Which of 11 films that contain tin has a work function of 4.360 eV, to within 0.050 eV? The work function is calculated for one candidate after another with PBEsol in VASP 6.6.1.

Listed here is mean nearest-neighbour distance for the candidates, as found in earlier calculations.

| candidate | crystal structure | film | mean nearest-neighbour distance (Å) |
|---|---|---|---|
| LiPd2Sn(110) | Heusler | 8.9 Å | 2.63 |
| CuAuSn(001) | I4/mmm | 19.2 Å | 2.69 |
| RbSn3(0001) | P6_3/mmc | 8.1 Å | 3.12 |
| Li2SnPb(110) | Heusler | 5.0 Å | 2.95 |
| MgCuSn(110) | half-Heusler | 4.4 Å | 2.60 |
| Li2Hf3Sn5(11-20) | – | 8 Å, Li at the surface | 3.02 |
| CuSn(11-20) | NiAs type | 8.2 Å | 2.58 |
| ZnCdNiSn(11-20) | P3m1 | 6.3 Å | 2.49 |
| Cu3AuSn4(10-10) | P-3m1 | 10.8 Å | 2.58 |
| Mg3Sn(111) | Cu3Au type | 10.3 Å | 3.12 |
| Cu3Sn(0001) | P6_3/mmc | 8.5 Å | 2.60 |

Guiding the choice is a rule from earlier results for films that contain tin: as mean nearest-neighbour distance rises, work function mostly falls. For the first candidate, ZnCdNiSn(11-20), the work function comes out at 4.450 eV. Too high. Next is CuSn(11-20), whose mean nearest-neighbour distance of 2.58 Å is larger, with a result of 4.574 eV. That is further from the target than before, so the mean nearest-neighbour distance of CuSn(11-20) did not predict it well. The search continues. Since the result is too high, LiPd2Sn(110) is chosen next for its larger mean nearest-neighbour distance of 2.63 Å, and it gives 4.342 eV. That matches 4.360 eV closely enough, so the search stops after three runs.